The elastic constant C12 as a search criterion across crystals that contain iodine

The goal is an elastic constant C12 of 13.6 GPa, within 0.2 GPa. We test 8 crystals that contain iodine one by one, using PBE in SIESTA 5.4.2. Earlier calculations provide the following values of formation energy.

```
candidate   structure  formation energy (eV/atom)
Rb5ICl4        P4/mmm                     −1.9775
Cs5ICl4        P4/mmm                     −2.0737
K5ICl4         P4/mmm                     −1.9413
Ti4P2IBr        P-6m2                     −0.7851
Cs4InTl3I8      P-3m1                     −1.3596
KTlI2           P-3m1                     −1.3895
Li3AuI4        I4/mmm                     −1.0023
Cs4In3TlI8      P-3m1                     −1.3089
```

Earlier results for crystals that contain iodine show that a higher formation energy mostly goes with a higher elastic constant C12. This guides the choice. First, K5ICl4: the elastic constant C12 is 11.7 GPa. Below the target, the search moves to a higher formation energy and takes KTlI2 (−1.3895 eV/atom). This gives 13.7 GPa. The tolerance is met. The search is complete after two runs.